The aim was a density of 8.420 g/cm³ for Pd3Se2 (R32), within 0.040 g/cm³, by varying the pressure. Calculations used HSE06 in the unnamed plane-wave code. Only 0, 2.5, 5, 7.5 and 10 GPa are available as settings for the runs.

A first calculation at 10 GPa yields 9.170 g/cm³.
It is known that pressure raises the density. The result so far was too high, so the next setting was 5 GPa. This gave 8.836 g/cm³.
A straight line through the last two runs reaches the target at about −1.2 GPa. The nearest available setting is 0 GPa, which gives 8.438 g/cm³.
The result is close enough to 8.420 g/cm³, so no further runs were needed.